A value of the pressure is sought for which Hf2TiPb3O9 (P4/mmm) has a mean nearest-neighbour distance of 2.1420 Å, within 0.0020 Å. The mean nearest-neighbour distance is calculated with PBE using VASP 6.6.1. Runs are limited to the following settings: 0, 4, 8 and 12 GPa.

The initial run is carried out at 0 GPa and gives 2.1860 Å. Because pressure usually brings the atoms closer together, a value that is too high indicates on which side the search should continue. Accordingly, 4 GPa is tried next, and 2.1705 Å is obtained.

From a straight line through the two latest points, the target is expected at about 11.4 GPa. A run at 12 GPa, the nearest possible setting, gives 2.1432 Å. The result agrees with the target, 2.1420 Å, to within the tolerance. The search is therefore stopped.